The question considered is which biaxial strain in the (100) plane brings the volume per atom of Ag2AuBi2 (Cmce) to 22.047 Å³, with a tolerance of 0.040 Å³. It is answered by PBEsol calculations in VASP 6.6.1. Results exist for the settings -2.4, -1.2, 0, +1.2 and +2.4 % only. Intermediate settings were not computed.

The first run, at 0 %, gives 22.524 Å³. As stretching a crystal usually gives it more volume, and the value obtained so far was too high, the search continued with −2.4 %. The result was 22.054 Å³. This value lies within the tolerance of the target, and the search stops after two runs.